**The band gap of TiO2 (Pnma) and the thickness of a film with (001) faces that delivers it**

At what thickness of a film with (001) faces does the band gap of TiO2 (Pnma) reach 2.24 eV, to within 0.02 eV? Calculations with PBEsol in Quantum ESPRESSO 7.5 answer the question. Only certain settings are open to the calculations here, namely 4.5, 9, 13.5 and 18 Å.

Starting at 18 Å, we obtain 2.69 eV.

The search began at an extreme setting, and the result came out too high. That leaves settings on one side only. Trying 9 Å next gives 2.65 eV.

The last step went the right way but not far enough, so the next run is at 4.5 Å, further on. It gives 2.25 eV.

The result is within the tolerance, so the search finishes after three runs.